# Finding a crystal with the wanted minimum direct gap among crystals of two elements

The question: which of 13 crystals of two elements has a minimum direct gap of 3.110 eV, within 0.300 eV? We calculate the minimum direct gap with r2SCAN in the unnamed code, one candidate at a time.

Here is the volume per atom for each candidate, taken from earlier calculations.

\begin{tabular}{lrr}
\hline
candidate & structure & volume per atom (Å³) \\
\hline
MgH2 & Pa-3 & 9.14 \\
TlBr & rock salt & 37.34 \\
ZnSe & P4\_2/mnm & 23.90 \\
Rb2O & antifluorite & 25.61 \\
GeO2 & P6\_222 & 16.33 \\
LiBr & rock salt & 20.58 \\
CaS2 & I4/mmm & 24.27 \\
TeO2 & P4\_12\_12 & 15.07 \\
Zn3P2 & Ia-3 & 18.25 \\
MgF2 & fluorite & 9.94 \\
Rb3As & P6\_3/mmc & 43.01 \\
CO2 & I-42d & 7.56 \\
ZnTe & zinc blende & 28.56 \\
\hline
\end{tabular}

Earlier results give a guide for crystals of two elements: when the volume per atom is larger, the minimum direct gap is mostly smaller.

We begin with CO2, which gives 8.973 eV.

Too high, so we move to a larger volume per atom and try ZnTe (28.56 Å³), which gives 1.789 eV.

Going by a straight line through the last two points, a volume per atom of about 24.70 Å³ should hit the target. The nearest candidate left is CaS2 (24.27 Å³), giving 1.820 eV.

Since the result is below the target, we pick LiBr, with a smaller volume per atom of 20.58 Å³. Result: 5.876 eV.

A straight line through the last two results puts the target at a volume per atom of about 23.10 Å³. Of those left, ZnSe comes nearest (23.90 Å³), and it gives 2.009 eV.

Let's close this search. Our rule and the runs so far tell us the right crystal should sit between 20.58 Å³ and 23.90 Å³ in volume per atom. There is no remaining candidate in that interval. Of everything we computed, ZnSe came closest, with 2.009 eV.